Identification of a crystal with a given surface energy among films with (10-10) faces

The question addressed was which of 13 films with (10-10) faces attains a surface energy of 2.1 J/m², within 0.1 J/m². The surface energy was calculated successively for single candidates, using PET-OMat-S with UPET 0.3.1. For each candidate, the mean nearest-neighbour distance was determined in earlier calculations. These values are listed in the following table.

```json
[
  {"candidate": "GaP(10-10)", "crystal structure": "wurtzite", "film": "6.6 Å", "mean nearest-neighbour distance (Å)": 2.3228},
  {"candidate": "Al(10-10)", "crystal structure": "hcp", "film": "4.9 Å", "mean nearest-neighbour distance (Å)": 2.7781},
  {"candidate": "Na3P(10-10)", "crystal structure": "P6_3/mmc", "film": "8.5 Å", "mean nearest-neighbour distance (Å)": 2.7044},
  {"candidate": "CoPdSn2(10-10)", "crystal structure": "P-3m1", "film": "3.4 Å", "mean nearest-neighbour distance (Å)": 2.5615},
  {"candidate": "Al3In3SbAs3P2(10-10)", "crystal structure": "P31m", "film": "12.4 Å", "mean nearest-neighbour distance (Å)": 2.4782},
  {"candidate": "InAs(10-10)", "crystal structure": "wurtzite", "film": "14.9 Å", "mean nearest-neighbour distance (Å)": 2.6559},
  {"candidate": "ThGaRh(10-10)", "crystal structure": "P-62m", "film": "12.3 Å", "mean nearest-neighbour distance (Å)": 2.7519},
  {"candidate": "Pb3Te2Se(10-10)", "crystal structure": "P-3m1", "film": "15.8 Å", "mean nearest-neighbour distance (Å)": 3.0388},
  {"candidate": "AlN(10-10)", "crystal structure": "wurtzite", "film": "8.1 Å", "mean nearest-neighbour distance (Å)": 1.8310},
  {"candidate": "ZrHfC2(10-10)", "crystal structure": "R-3m", "film": "4.8 Å", "mean nearest-neighbour distance (Å)": 2.1574},
  {"candidate": "NiPt(10-10)", "crystal structure": "R-3m", "film": "6.2 Å", "mean nearest-neighbour distance (Å)": 2.5275},
  {"candidate": "CrSb(10-10)", "crystal structure": "NiAs type", "film": "3.5 Å", "mean nearest-neighbour distance (Å)": 2.6867},
  {"candidate": "TaN(10-10)", "crystal structure": "NiAs type", "film": "7.5 Å", "mean nearest-neighbour distance (Å)": 2.1605}
]
```

Since, for films with (10-10) faces, a larger mean nearest-neighbour distance has mostly been accompanied by a lower surface energy in earlier results, candidates are chosen with this in view. A first calculation for CrSb(10-10) gave 0.9 J/m². Since the last result was too low, a candidate with a smaller mean nearest-neighbour distance was taken. For TaN(10-10) (2.1605 Å), 1.7 J/m² was obtained. A linear estimate from the last two results placed the target at a mean nearest-neighbour distance of about 1.8974 Å. The nearest candidate left was AlN(10-10) (1.8310 Å), which gave 2.1 J/m². This crystal meets the tolerance and is recorded as the result of the search, which required three runs.